This search looks for the biaxial strain in the (001) plane at which the in-plane stress of SiGeO4 (I4_1md) comes to -12.18 GPa, within 2.00 GPa. Each run uses r2SCAN in the unnamed plane-wave code. Only the values -3, -1.5, +1.5 and +3 % can be sampled in the calculations.

The first run, at -1.5 %, gives -7.69 GPa. The value so far is too high. We know that more stretching needs more tensile stress. The next run therefore used -3 %. It gave -16.71 GPa. The search stops here with no result within the tolerance. The neighbouring settings -3 % and -1.5 % bracket the target of -12.18 GPa. The closer one is -1.5 %, at -7.69 GPa. A linear estimate between them puts the target at about -2.2 %.